For HfTi2NbSi4 (Pmm2), the lattice parameter c depends on the pressure. Runs with PBE in VASP 6.6.1 find the pressure that gives 4.302 Å, within 0.010 Å. Runs are possible only at 0, 3, 6 and 12 GPa.

At 0 GPa, the first run gives 4.529 Å. Result so far: too high. From physics, pressure usually shortens the lattice parameters. The search therefore continues with 3 GPa, which gives 4.463 Å. From the last two runs, a straight line puts the target at about 10.3 GPa. At 12 GPa, the closest setting, the run gives 4.302 Å. This is within the tolerance. The search ends.